### Crystals that contain gallium: screening by volume per atom

Which of 14 crystals that contain gallium has a volume per atom of 16.38 Å³, within 0.60 Å³? To answer this, the volume per atom is computed for each candidate in turn, with MACE-MPA-0 in MACE 0.3.16. The following table gives the known mean atomic mass of every candidate.

| candidate | mean atomic mass (u) |
|---|---|
| HfGa2 (P6/mmm) | 105.98 |
| AlGa2N3 (I-4m2) | 34.74 |
| Ga2In2BiP3 (Cm) | 83.87 |
| MgGaAgPt (F-43m) | 99.24 |
| GaInO3 (R32) | 46.51 |
| Ga2InB2Sb5 (R3m) | 88.47 |
| ScAl2GaO6 (P2_1/c) | 26.46 |
| GaSi2 (CdI2 type) | 41.96 |
| AlGaInP3 (Pm) | 50.74 |
| Al2Ga3SbP4 (R3m) | 50.88 |
| BaGaSnH (P3m1) | 81.69 |
| TaNbGaCo3 (P-6m2) | 86.73 |
| MnGa (P4/mmm) | 62.33 |
| Al2Ga3InN6 (P-4m2) | 38.50 |

For crystals that contain gallium, a higher mean atomic mass has in earlier results usually been accompanied by a larger volume per atom. The next candidate was selected accordingly.

1. The first candidate is Al2Ga3SbP4, with a calculated volume per atom of 22.29 Å³.
2. To lower the result, a candidate with a lower mean atomic mass is selected: ScAl2GaO6 (26.46 u), giving 10.06 Å³.
3. From the last two results, a linear estimate gives a mean atomic mass of roughly 39.08 u. The nearest remaining candidate, Al2Ga3InN6, has 38.50 u and gives 11.95 Å³.
4. The result lies below the target, so AlGaInP3, whose mean atomic mass is higher at 50.74 u, is calculated next. It yields 22.71 Å³.
5. The straight line through the two latest results indicates a mean atomic mass of about 43.54 u. Among those left, GaSi2, at 41.96 u, is nearest. It yields 16.06 Å³.

As the result lies within the tolerance, the search ended with this crystal.